Sc5InN6 (C2/m): search over share of Sc replaced by Al for a target volume per atom

Target for Sc5InN6 (C2/m): a volume per atom of 11.81 Å³, within 0.10 Å³. I change the share of Sc replaced by Al and calculate each setting with PBE in VASP. The settings open to me are 0, 20, 60, 80 and 100 %, and nothing else.

First setting tried: 100 %. Result: 9.24 Å³. My starting point was already at the end of the range, and the result there was too low. That leaves only one direction to go, so the next run was 80 %, which gave 9.84 Å³. The linear estimate from the last two runs is about 14 %. I used 20 %, the closest setting, and got 11.31 Å³. Still short of the target after a step the right way. I tried 0 %, further on: 11.79 Å³. This is within tolerance, so the search ends after four runs.